## Finding a target density among crystals of space group P4/mbm

This search looked among 11 crystals of space group P4/mbm for one with a density of 2.3 g/cm³, within 0.2 g/cm³. Candidates were calculated one after another using PBE in VASP 6.6.1. The table below gives the known mean atomic mass of each candidate.

\begin{tabular}{lr}
\hline
candidate & mean atomic mass (u) \\
\hline
Li2ZnO2 & 22.3 \\
Be2Br3 & 51.5 \\
B3F2 & 14.1 \\
Hf2As3 & 116.3 \\
Zr3S2 & 67.6 \\
K3F2 & 31.1 \\
Ga2PdS2 & 62.0 \\
MoN2 & 41.3 \\
Si2As & 43.7 \\
Nb2SiO2 & 49.2 \\
YNbN3 & 44.8 \\
\hline
\end{tabular}

For crystals of space group P4/mbm, earlier results indicated that the density is mostly higher where the mean atomic mass is higher. This was used to pick candidates.

The first candidate was Si2As, with a density of 3.9 g/cm³. Being too high, this pointed to a crystal with a lower mean atomic mass. The choice was Li2ZnO2, with 22.3 u, and it gave 4.0 g/cm³. Against expectation from the mean atomic mass, the result for Li2ZnO2 moved away from the target. The search continued with other candidates. Since the value was too high, B3F2 was calculated next, as its mean atomic mass of 14.1 u was lower. The result was 2.4 g/cm³. This crystal satisfied the target within the tolerance, and no further candidates were checked.